Problem: which of 14 films that contain selenium has an electron affinity of 3.633 eV, within 0.040 eV? I calculate the electron affinity with HSE06@PBE in GPAW 26.7.0, one candidate at a time. The geometries come from a prior relaxation with PBEsol.

Earlier calculations give the band gap of each candidate, as listed below.

| candidate | crystal structure | film | band gap (eV) |
|---|---|---|---|
| BaSeS3(001) | P2_1/m | 13.6 Å | 2.0 |
| Cd3Te2Se(100) | I-4m2 | 6.8 Å | 2.1 |
| Mg2SeS(11-20) | R-3m | 3.8 Å | 2.8 |
| ZnCdTeSe(11-20) | P3m1 | 8.6 Å | 2.5 |
| LiInSe2(110) | I-42d | 4.2 Å | 3.1 |
| Pb5SeS4(010) | Immm | 5.9 Å | 2.0 |
| InTlSe2(101) | I4/mcm | 7.8 Å | 1.9 |
| Ge2SnTe2Se(010) | Cm | 6.3 Å | 0.7 |
| Ga4TeSe5(010) | – | 12 Å, Te at the surface | 1.9 |
| GeSnTeSe(11-20) | R3m | 8.4 Å | 1.0 |
| TlHgSe(001) | – | 7 Å, Tl at the surface | 1.0 |
| Bi2Se2O(100) | P4/nmm | 8.1 Å | 1.4 |
| Zn2CdSeS2(100) | Imm2 | 7.9 Å | 2.9 |
| Zn2SeS(010) | Cm | 9.7 Å | 3.2 |

Earlier results for films that contain selenium show that those with a larger band gap mostly have a smaller electron affinity. I use this to choose the next candidate. For ZnCdTeSe(11-20), my first candidate, I obtain 3.568 eV. Since that falls short, I pick Cd3Te2Se(100), with the smaller band gap of 2.1 eV. Its result is 3.646 eV. This crystal meets the requirement, and the search ends.